**Selecting one of the crystals of space group Pmm2 by formation energy**

Using the unnamed code with PBE, the formation energy is calculated for candidates from 9 crystals of space group Pmm2, one at a time, until one reaches −2.555 eV/atom within 0.100 eV/atom.

The search is guided by the mean atomic mass, which is already known for all candidates:

```
candidate,mean atomic mass (u)
In3Au2Pd2Sn,133.7
ZrTiSn2O6,47.3
InCu6Sn,76.9
MnFeCo2Ni4,57.9
Ba2ZrTiO6,51.0
Ti2TaCo8Ni,67.2
CoCu5Sn2,76.8
NaLiSb2Se4,73.7
WSnO5,54.6
```

Previous results show a tendency, within crystals of space group Pmm2, for a higher mean atomic mass to go with a higher formation energy. This informs the order in which candidates are examined. The first candidate is Ba2ZrTiO6, whose formation energy comes out at −3.186 eV/atom. Since the result is below the target, MnFeCo2Ni4 is chosen next for its higher mean atomic mass of 57.9 u. Its result is −0.051 eV/atom. Drawing a straight line through the two latest results gives a mean atomic mass of about 52.4 u. WSnO5, with 54.6 u, is the nearest of those remaining and gives −1.714 eV/atom. On the basis of the search rule and the values obtained, the required mean atomic mass lies between 51.0 u and 54.6 u. None of the candidates not yet calculated has a mean atomic mass in this interval, and the search therefore stops here. The nearest value obtained was −3.186 eV/atom, for Ba2ZrTiO6.